**Search over biaxial strain in the (11-20) plane for a chosen volume per atom of S (P3_121)**

Runs with r2SCAN+D4 in the unnamed plane-wave code are used to find the biaxial strain in the (11-20) plane at which S (P3_121) reaches a volume per atom of 25.69 Å³. A deviation of up to 0.03 Å³ is accepted. Calculations are available only at 0, +0.8, +1.6 and +2.4 %.

A first calculation at 0 % yields 25.34 Å³. A result that is too low calls for a change of setting. The change is chosen because stretching a crystal usually gives it more volume. +0.8 % is taken next. It yields 25.52 Å³. The straight line through the last two points gives +1.56 %. The nearest possible setting is +1.6 %. There the value is 25.69 Å³. The result at +1.6 %, 25.69 Å³, meets the target. No further run is needed.